### Finding a target formation energy among crystals that contain molybdenum

We search 9 crystals that contain molybdenum for a formation energy of −0.74 eV/atom, within 0.03 eV/atom, running rVV10 in VASP 6.6.1 on a single candidate at each step.

Below, each candidate appears with its known mean atomic mass.

```
candidate,structure,mean atomic mass (u)
TaMoTe2S2,P3m1,99.37
WMo3Te3Se5,P3m1,104.11
TiMo3Se3S5,P3m1,61.08
CrMoS4,P-6m2,46.03
WMo3S8,P-6m2,60.68
ReMo3Te4S4,P3m1,92.73
HfMo3Te8,Pm,123.93
NbMoTe4,P2_1/m,116.54
Ti2MoSe2S4,P3m1,53.10
```

The search draws on earlier results for crystals that contain molybdenum, which show that a higher mean atomic mass mostly comes with a higher formation energy.

1. A calculation on NbMoTe4 opens the search and returns −0.26 eV/atom.
2. Too high, so we turn to TiMo3Se3S5, whose mean atomic mass of 61.08 u is lower. It gives −0.75 eV/atom.

This crystal matches the target of −0.74 eV/atom, so no further candidate is needed.